Finding the pressure that gives Ti3VW2N6 (Amm2) a chosen density

At which pressure does the density of Ti3VW2N6 (Amm2) come to 9.453 g/cm³, within 0.009 g/cm³? We answer this with PBE calculations in VASP 6.6.1. The available settings are 0, 2, 4 and 6 GPa. No others can be used.

The first run is at 0 GPa. It gives 9.282 g/cm³. The value so far is too low. We know that pressure raises the density. The next setting is therefore 4 GPa. It gives 9.401 g/cm³. From the last two runs, a straight line gives about 5.7 GPa. We take 6 GPa, the nearest setting. It returns 9.459 g/cm³. That lies within the tolerance. The search took three runs.

All runs from the steps above are collected below in the order in which they were made.

```
pressure (GPa)	density (g/cm³)
0	9.282
4	9.401
6	9.459
```